The aim here is to find the biaxial strain in the (001) plane at which the volume per atom of MnCoNi3Pd3 (P-4m2) equals 12.72 Å³ to within 0.02 Å³. The calculations use PBE as implemented in VASP. Calculations are available only at -3, -2, -1 and 0 %.

The search starts at 0 %, where the result is 13.08 Å³. So far the value is too high. It is known that stretching a crystal usually gives it more volume. The next run accordingly used -1 % and obtained 12.97 Å³. From a linear estimate through the last two points, the target lies at about -3.3 %. The next run therefore uses -3 % and gives 12.73 Å³. This lies within the tolerance, and the search ends after three runs.